**Finding the pressure that gives TiSiSn2O8 (P3m1) a chosen density**

The goal here is to find the pressure at which TiSiSn2O8 (P3m1) has a density of 2.60 g/cm³, within 0.01 g/cm³. We answer this with rigid-ion Morse, using LAMMPS 22 Jul 2025. The set of allowed settings is limited to 0, 1, 2, 3 and 4 GPa.

We start at 0 GPa. This gives 2.52 g/cm³.
To correct a value that is too low, we use the fact that pressure raises the density. This leads to 1 GPa, and the run gives 2.55 g/cm³.
The last two runs define a straight line, which crosses the target at about 2.7 GPa. At 3 GPa, the nearest available setting, the result is 2.60 g/cm³.
Since this is close enough to 2.60 g/cm³, the search is complete.